Picking a crystal by its density among crystals of space group C222

Which of these 12 crystals of space group C222 has a density of 8.9 g/cm³, within 0.1 g/cm³? We'll check them one by one, using PBEsol in VASP 6.6.1. Here's the mean atomic mass of each candidate. That part is known already.

```
candidate    mean atomic mass (u)
TaNbV2O8                    41.98
AuPtGe8                     97.31
CdAuSn8                    125.91
Zr2CoNi3Si4                 52.98
CoCuSn8                    107.22
CoAgSn8                    111.65
CoAuSn8                    120.56
ZrNb3O8                     41.49
Ta2NbVO8                    52.81
Ti2TaNbO8                   41.47
Hf3VSi4Ge4                  82.44
Ti8C3N                      36.08
```

In crystals of space group C222, earlier results link the two. A higher mean atomic mass mostly means a higher density. We let that steer the choice.

Start with Ta2NbVO8. It comes out at 6.9 g/cm³.

Too low. So next we want a higher mean atomic mass. That's AuPtGe8, at 97.31 u. It gives 8.9 g/cm³.

This crystal fits. The search ends here.